Which of 15 crystals that contain vanadium has a density of 13.4 g/cm³, within 0.3 g/cm³? To answer this, the density is calculated candidate by candidate at the PBE level using CP2K. Each candidate is listed below together with its mean atomic mass, which is known beforehand.

| candidate | structure | mean atomic mass (u) |
|---|---|---|
| TaNbV2N4 | Pmm2 | 54 |
| V3Al | Fm-3m | 45 |
| TaVMoC2 | R3m | 70 |
| V2AlRe | Heusler | 79 |
| VMoN2 | P3m1 | 44 |
| TaNb2VC2 | Cm | 74 |
| Ti3VSi4Ge4 | Imm2 | 50 |
| Zr3VCN3 | Amm2 | 47 |
| Ti3V3C2N4 | C2/m | 31 |
| Ta2VC3 | Immm | 75 |
| Ta5VC6 | Pmmm | 86 |
| HfTi2VO8 | Cm | 38 |
| NbVGa6 | C2/m | 70 |
| TaVCrC | P-3m1 | 74 |
| TaVSiC | R3m | 68 |

For crystals that contain vanadium, earlier data suggest that the density is mostly higher where the mean atomic mass is higher, which is used to direct the search.

We begin with V2AlRe, for which the density is 9.3 g/cm³.

With the value too low, a higher mean atomic mass is sought, and Ta5VC6 (86 u) is selected. It returns 13.2 g/cm³.

Agreement with 13.4 g/cm³ is achieved within the tolerance, identifying this crystal as the one sought.